The task is to pick out, from 11 crystals that contain indium, one with a longitudinal speed of sound of 5.67 km/s within 0.10 km/s. The candidates are calculated singly with SevenNet-l3i5 in SevenNet 0.13.0. Each candidate's mean atomic mass is known in advance, and the list is below.

| candidate | structure | mean atomic mass (u) |
|---|---|---|
| In5BN6 | Cm | 55.7 |
| AlGaIn2S5O | Cm | 50.3 |
| AlGaInN3 | P2_1 | 42.3 |
| In2GeSnO6 | R3 | 51.7 |
| Zr3InN4 | Pm-3m | 55.6 |
| Ga4In2Sb5P | Pm | 95.7 |
| YScInN3 | Imm2 | 48.5 |
| AlIn3N4 | Pm | 53.4 |
| InCuAgSn | Pmn2_1 | 101.2 |
| NaInS2 | Pna2_1 | 50.5 |
| AlInSe3 | R32 | 75.7 |

Among crystals that contain indium, a higher mean atomic mass has mostly gone with a lower longitudinal speed of sound in earlier results, so that is our guide here.

Starting with AlGaInN3, we get a longitudinal speed of sound of 6.90 km/s. The result is above the target, so the next pick has a higher mean atomic mass. That is In5BN6, with 55.7 u, and it gives 5.66 km/s. With that, we have found the crystal we wanted, and no further candidates need checking.